### Choice of thickness of a film with (11-20) faces to reach a specified electron affinity for CdHgTeSe (P3m1)

For CdHgTeSe (P3m1), the thickness of a film with (11-20) faces is sought at which the electron affinity equals 4.1 eV within 0.1 eV. The search uses PBE as implemented in the unnamed code. Runs may be carried out at 4.5, 6.8, 9.1 and 11.4 Å, and at no other settings.

Run one is made at 4.5 Å and gives 3.7 eV. Next is 6.8 Å, which gives 4.1 eV. It was chosen because the first run, at an extreme of the range, gave a value below the target, so only one side of the range was left to search. That lies within tolerance of the target of 4.1 eV, and the search stops after two runs.